Screening films that contain calcium by ionisation energy

Target: an ionisation energy of 5.428 eV, within 0.100 eV. Candidates: 12 films that contain calcium. Each is calculated with PBEsol in VASP, one at a time.

The band gap of each candidate is known from earlier calculations:

| candidate | crystal structure | film | band gap (eV) |
|---|---|---|---|
| CaZn2Sb2(10-11) | P-3m1 | 10.2 Å | 0.338 |
| CaAl2O4(010) | P2_1/m | 7.5 Å | 4.022 |
| SrCaSi(010) | Pnma | 9.8 Å | 0.333 |
| CaF2(111) | fluorite | 6.2 Å | 6.700 |
| SrCaOsH6(110) | F-43m | 5.2 Å | 2.212 |
| CaScTlN2(11-20) | R3m | 3.4 Å | 0.996 |
| Ca2Si2As3Br3(010) | Cm | 8.2 Å | 1.128 |
| SrCaCd4Sb4(010) | C2/m | 7.0 Å | 0.374 |
| CaMg2Bi2(0001) | P-3m1 | 22.8 Å | 0.586 |
| SrCaAl4Si4(11-20) | – | 8 Å, Ca at the surface | 0.451 |
| CaMgO4(001) | P2_1/c | 7.7 Å | 2.989 |
| CaCdF4(11-20) | R-3m | 5.7 Å | 3.827 |

Earlier results for films that contain calcium show that those with a larger band gap mostly have a higher ionisation energy. This guides the choice.

The search begins with CaMg2Bi2(0001). The calculated ionisation energy is 3.756 eV.

Too low. Next is CaMgO4(001), whose band gap is larger at 2.989 eV. The result is 4.572 eV.

The result falls short of the target. We move to CaAl2O4(010), with a larger band gap of 4.022 eV, and get 5.473 eV.

That is within the tolerance, so this crystal is the one sought. The search took three runs.